# Ba2SrSn3O9 (P4/mmm): matching a target strain normal to the plane by adjusting the biaxial strain in the (001) plane

Our aim is a strain normal to the plane of 0.9 % for Ba2SrSn3O9 (P4/mmm), within 0.2 %. The setting to vary is the biaxial strain in the (001) plane, and each run is a PBEsol calculation in VASP. Runs can be done at -3, -1.5, +1.5 and +3 %, but not at any setting in between or beyond.

The search begins at +1.5 %, with a result of -0.8 %. So far the value is too low. Since a crystal that is stretched in a plane usually gets thinner across it, the next setting to try is -3 %, which gives 1.9 %. A linear estimate from the last two runs points to about -1.3 %. We use -1.5 %, the nearest setting we can run, and obtain 0.9 %. This lies within the tolerance, and we stop here after three runs.

For reference, here are all the runs in the order they were carried out.

| strain (%) | normal strain (%) |
|---|---|
| 1.5 | -0.8 |
| -3 | 1.9 |
| -1.5 | 0.9 |